The aim is to find the biaxial strain in the (100) plane at which TaNbN2 (Ama2) has a strain normal to the plane of 0.850 % (tolerance 0.100 %). Calculations were run with MACE-MPA-0 in MACE 0.3.16. The available settings are limited to -1.6, -0.8, +0.8 and +1.6 %.

At +0.8 %, the starting point, the result is -0.491 %.

It is known that a crystal that is stretched in a plane usually gets thinner across it. As the value at this point was too low, -1.6 % was chosen next and returned 1.076 %.

The runs at -1.6 % and +0.8 % enclose the target, so the next setting is -0.8 %, between them. The result is 0.522 %.

Neither -1.6 % nor -0.8 % gives a result within the tolerance, although 0.850 % lies between them. Of the two, -1.6 % is nearer, with 1.076 %. A linear estimate between the two results puts the target at about -1.27 %.

The table below lists every run described above, in the order in which they were carried out.

| strain (%) | normal strain (%) |
|---|---|
| 0.8 | -0.491 |
| -1.6 | 1.076 |
| -0.8 | 0.522 |